Which of 12 crystals of two elements has a bulk modulus of 164.10 GPa, within 10.00 GPa? The bulk modulus is calculated with vdW-DF-cx in VASP, one candidate at a time. The mean nearest-neighbour distance of every candidate is known from previous calculations and is tabulated as follows.

| candidate | mean nearest-neighbour distance (Å) |
|---|---|
| InMo (CsCl type) | 2.8371 |
| TaC (rock salt) | 2.2277 |
| CdO (rock salt) | 2.3575 |
| NbMo (CsCl type) | 2.7765 |
| ZnO (rock salt) | 2.1417 |
| GaP (zinc blende) | 2.3598 |
| GaAs (zinc blende) | 2.4594 |
| VC (rock salt) | 2.0682 |
| ZrRu (CsCl type) | 2.8038 |
| FeMo (CsCl type) | 2.5740 |
| NbC (rock salt) | 2.2416 |
| NaIn3 (Cu3Au type) | 3.2889 |

Earlier results for crystals of two elements show that those with a larger mean nearest-neighbour distance mostly have a lower bulk modulus. This guides the choice of candidates.

The calculation for ZrRu, the first candidate, gives a bulk modulus of 198.24 GPa. The result exceeds the target, so the search turns to a larger mean nearest-neighbour distance. With InMo, whose mean nearest-neighbour distance is 2.8371 Å, the value is 162.18 GPa. This crystal fulfils the requirement. No further candidates are examined.